Target: a Debye temperature of 146.01 K, within 10.00 K. The candidates are 10 crystals of the Cu3Au type. Their Debye temperature is calculated one by one with PET-OMat-S in UPET 0.3.1.

For each candidate, the volume per atom is known from previous calculations. The table collects these values.

| candidate | volume per atom (Å³) |
|---|---|
| GdTl3 | 27.9 |
| Co3Pt | 12.2 |
| Mg3Sn | 22.5 |
| MnAl3 | 14.5 |
| ScPt3 | 16.0 |
| CoAg3 | 16.4 |
| MgPd3 | 15.6 |
| ScIn3 | 23.5 |
| HfIr3 | 15.6 |
| LaBi3 | 31.7 |

The candidates are crystals of the Cu3Au type. For such crystals of the Cu3Au type, earlier results link a larger volume per atom with a lower Debye temperature in most cases. The choice relies on this link. The first candidate is CoAg3. Its Debye temperature comes out at 215.07 K. The result is too high. Next comes ScIn3, with a larger volume per atom of 23.5 Å³. Its value is 187.57 K. This lies above the target. The search moves to a larger volume per atom. The candidate is GdTl3 (27.9 Å³), and it gives 151.15 K. It matches the target of 146.01 K. The search stops after three runs.